The aim is to identify, among 13 films with (11-20) faces, one with an ionisation energy of 6.0 eV within 0.1 eV, and to this end the candidates are calculated one at a time with PBE in CP2K 2026.2. The band gap of each candidate, known from earlier calculations, is listed in the following table.

| candidate | crystal structure | film | band gap (eV) |
|---|---|---|---|
| Y2SO2(11-20) | P-3m1 | 5.7 Å | 2.040 |
| MgZnO2(11-20) | R-3m | 9.1 Å | 1.046 |
| CuAgCl2(11-20) | P3m1 | 7.9 Å | 1.280 |
| InCuSe2(11-20) | R3m | 8.3 Å | 0.250 |
| ScAlO3(11-20) | R3c | 10.2 Å | 3.853 |
| Sc2SeC(11-20) | R3m | 5.7 Å | 0.725 |
| ZnAlInS4(11-20) | R3m | 7.9 Å | 1.422 |
| LuYSe2F2(11-20) | R-3m | 4.0 Å | 2.638 |
| CuScO2(11-20) | P6_3/mmc | 6.5 Å | 2.179 |
| AlGaAsN(11-20) | P3m1 | 5.3 Å | 0.815 |
| Zn5Se2S3(11-20) | R3m | 7.9 Å | 2.251 |
| Al3Ga2Sb5(11-20) | R3m | 8.8 Å | 0.755 |
| SrCuP(11-20) | P6_3/mmc | 8.3 Å | 0.630 |

The choice of candidates is guided by earlier results for films with (11-20) faces, in which the ionisation energy is mostly higher where the band gap is larger.

The first crystal calculated is InCuSe2(11-20), which gives 4.8 eV. This falls short of the target, and the search therefore turns to a crystal with a larger band gap, namely ZnAlInS4(11-20) (1.422 eV). Its result is 5.7 eV. The last two results, joined by a straight line, point to a band gap of about 1.813 eV. The search therefore continues with Y2SO2(11-20), whose band gap of 2.040 eV is the closest among those left, and obtains 4.2 eV. Against the rule of thumb, Y2SO2(11-20) takes the value further from the target, so the band gap evidently does not decide the outcome on its own. The search goes on from here. Because the value is below the target, ScAlO3(11-20) is tried next, since its band gap of 3.853 eV is larger. It returns 6.6 eV. Since this is too high, a crystal with a smaller band gap is taken next: LuYSe2F2(11-20), with a band gap of 2.638 eV, which gives 6.3 eV. The result lies above the target, so the next candidate should have a smaller band gap. This is Zn5Se2S3(11-20), whose band gap is 2.251 eV, and it yields 6.0 eV. This crystal is therefore the one that was sought, and the search ends here.